### Target lattice parameter a for ScAgC2 (P4/nmm): search over pressure

We search for the pressure that brings the lattice parameter a of ScAgC2 (P4/nmm) to 3.60 Å, allowing 0.01 Å, using PBE in Quantum ESPRESSO. Only the settings 0, 2, 4 and 6 GPa can be computed, and the search is restricted to them.

The first run, at 0 GPa, gives 3.62 Å. So far the result is too high. It is known that pressure usually shortens the lattice parameters. This points to 4 GPa as the next setting, which yields 3.58 Å. Drawing a straight line through the last two points gives about 2.0 GPa. The nearest setting we can use, 2 GPa, yields 3.60 Å. The result is close enough to 3.60 Å, and no further runs are needed.